A target density in crystals of space group I4/mmm

Which of these 11 crystals of space group I4/mmm has a density of 5.83 g/cm³, within 0.20 g/cm³? We'll check them one by one, using MACE-MPA-0 in MACE 0.3.16. We don't have to calculate the mean atomic mass. It's already known for every candidate:

```
candidate    mean atomic mass (u)
TlNi2S2                     77.18
HfAl8Co4                    48.47
SrLi2Nb2O7                  33.28
In2CuO4                     51.03
PrPd2Sb2                   119.45
CuAgSn                      96.71
TaNb5Co4Cu2                 84.03
NbAl5Pt2                    77.25
Sr2MnO4                     42.02
Mg3ZnSe2S2                  45.04
Lu2MgO4                     62.61
```

Earlier results for crystals of space group I4/mmm show a pattern. Those with a higher mean atomic mass mostly have a higher density. We use that to pick the next candidate.

First candidate: Sr2MnO4. Result: 5.14 g/cm³. The value is too low, so we move to a higher mean atomic mass. We take In2CuO4 (51.03 u) and get 7.13 g/cm³. The straight line through the last two results hits the target near 45.14 u in mean atomic mass. Of the crystals left, Mg3ZnSe2S2 is nearest, with 45.04 u. It comes out at 3.93 g/cm³. Put a straight line through the last two results. It puts the target at a mean atomic mass of about 48.60 u. Of those left, HfAl8Co4 comes closest, at 48.47 u. It gives 5.85 g/cm³. That is close enough to 5.83 g/cm³. We are done after four runs.